# Tuning the mean nearest-neighbour distance of Ca2NbSnO6 (I4/m) by pressure

Problem: find the pressure for which the mean nearest-neighbour distance of Ca2NbSnO6 (I4/m) equals 2.0843 Å within a tolerance of 0.0010 Å. Calculations use PET-MAD-S 1.6 in UPET 0.3.1. Consider only 0, 2.5, 5 and 7.5 GPa, since runs at any other setting are not possible here.

Start with 2.5 GPa. The result is 2.1000 Å. The current result is too high. It is known that pressure usually brings the atoms closer together. The search therefore moves to 5 GPa, which gives 2.0921 Å. The line through the two most recent results meets the target at roughly 7.5 GPa. Rounded to an available setting, this is 7.5 GPa, giving 2.0846 Å. This meets the target of 2.0843 Å within the tolerance. The search ends after three runs.